For MgZnSe2 (P-4m2), the biaxial strain in the (001) plane is sought that gives a minimum direct gap of 1.59 eV to within 0.01 eV. Each setting is evaluated with PBEsol in VASP 6.6.1. Because the runs were restricted to 0, +0.75, +1.5 and +2.25 %, intermediate settings are not considered here.

At 0 %, the initial calculation yields 1.75 eV. Because the opening run at the extreme end of the range already produced a value above the target, the search could move in one direction only. At +1.5 % the result was 1.65 eV. According to a linear estimate from the last two runs, the target lies at about +2.40 %. A run at the nearest available setting, +2.25 %, gives 1.59 eV. This lies within the tolerance, and the search ends.

The runs described above are listed below in the order in which they were carried out.

```
strain (%)  minimum direct gap (eV)
0                              1.75
1.5                            1.65
2.25                           1.59
```